### Band gap among crystals that contain aluminium

Out of 9 crystals that contain aluminium, which one has a band gap of 2.2 eV (within 0.2 eV)? To find out, we calculated the band gap for the candidates one after the other, using r2SCAN in VASP. Before these calculations, the crystal structures had been relaxed with PBE.

Here is the mean atomic mass of each candidate, which is known before the search starts.

```
candidate	structure	mean atomic mass (u)
LiAlO2	R-3m	16.48
Zr3Al	Cu3Au type	75.16
TiAlN	P31m	29.62
SrAl2PbO6	Imm2	44.48
YAlGaN3	Cm	37.94
Al2GaInN4	P222_1	36.82
MgZrAl2O6	R32	26.55
ScAl6InN8	R-3m	27.11
Li2Al3AuO6	C2/m	32.32
```

Among crystals that contain aluminium, earlier results show that a smaller band gap is mostly found where the mean atomic mass is higher. This guided our choice. First we calculated Zr3Al: 0.0 eV. This is too low, so next we tried a crystal with a lower mean atomic mass: SrAl2PbO6, whose mean atomic mass is 44.48 u. It gives 0.5 eV. The value is below the target, so we picked Li2Al3AuO6, which has a lower mean atomic mass (32.32 u). Its result is 2.7 eV. Drawing a straight line through the two latest results, we expect the target near a mean atomic mass of 35.08 u. The closest remaining candidate is Al2GaInN4 at 36.82 u, which gives 2.3 eV. Since this is within the tolerance of the target, we can stop here.